The aim here is to find the share of Te replaced by Se at which the lattice parameter c of Te (P3_121) reaches 5.66 Å within 0.04 Å, using PBE+D3(BJ) calculations in GPAW 26.7.0. Runs are available at 0, 8.3, 41.7 and 100 % and at no other settings, which means the setting in question can only be one of these.

The initial run is made at 0 % and gives 5.98 Å.

The first run sat at one end of the available settings, and its value came out too high. That left settings on one side only, so the search moved to 41.7 %, which gave 5.67 Å.

This lies within the tolerance, so the search ends here after two runs.